The aim was to find, among 14 crystals of two elements, one whose mean nearest-neighbour distance is 2.806 Å to within 0.040 Å. I used PET-MAD-S 1.6 in UPET and calculated one candidate at a time. The known mean atomic mass of the candidates is as follows.

\begin{tabular}{lrr}
\hline
candidate & structure & mean atomic mass (u) \\
\hline
CuO & rock salt & 39.8 \\
SiO2 & R32 & 20.0 \\
InCd & Cmmm & 113.6 \\
Al3Cu & C2/m & 36.1 \\
Zr2Ga & I4/mcm & 84.1 \\
HfS2 & I4\_1/amd & 80.9 \\
MgIn & R-3m & 69.6 \\
Sb3Se2 & P-42\_1m & 104.6 \\
HfO2 & Pbca & 70.2 \\
CdP2 & P4\_32\_12 & 58.1 \\
SbS2 & C2/c & 62.0 \\
Ag2O3 & Fdd2 & 52.7 \\
Lu3Ru2 & P6\_3/m & 145.4 \\
Re2C & P6\_3/mmc & 128.1 \\
\hline
\end{tabular}

I relied on a trend seen in earlier results for crystals of two elements: where the mean atomic mass is higher, the mean nearest-neighbour distance is mostly larger as well.

A first run for CdP2 gives 2.290 Å.

Too low, so I looked for a higher mean atomic mass and took InCd (113.6 u). The result is 3.220 Å.

A straight line through the last two results puts the target at a mean atomic mass of about 88.9 u. Of the remaining candidates, Zr2Ga comes closest (84.1 u), and it gives 2.820 Å.

This is the crystal sought, with a value that matches 2.806 Å within the tolerance.